Screening of crystals of space group I4/mmm that contain iodine for a target formation energy

A formation energy of -0.5753 eV/atom, within 0.0800 eV/atom, is the target for a search among 12 crystals of space group I4/mmm that contain iodine. The calculations use PBE in VASP, one candidate after another. Earlier calculations give the volume per atom of each candidate:

\begin{tabular}{lr}
\hline
candidate & volume per atom (Å³) \\
\hline
Mg4Cd2P2ICl5 & 23.0 \\
Na2PdI6 & 37.6 \\
Cs2HgPdI6 & 44.9 \\
Cs2SnI4Br2 & 45.9 \\
Cd4CI4 & 26.8 \\
Li4AsI & 22.7 \\
Na3ScI4F2 & 44.7 \\
Rb2HfI2Cl4 & 37.1 \\
Li4AgI5 & 27.9 \\
CsK3I2Br2 & 46.7 \\
Ag4AsI & 23.9 \\
Na4AsI & 32.3 \\
\hline
\end{tabular}

Among crystals of space group I4/mmm that contain iodine, a larger volume per atom has mostly gone with a lower formation energy in earlier results, and the search uses this as a guide. The first candidate is Li4AgI5, with a formation energy of -1.0898 eV/atom. The value is too low. With a smaller volume per atom of 22.7 Å³, Li4AsI is next and gives -0.5825 eV/atom. This crystal meets the target of -0.5753 eV/atom within the tolerance and is the one that was looked for.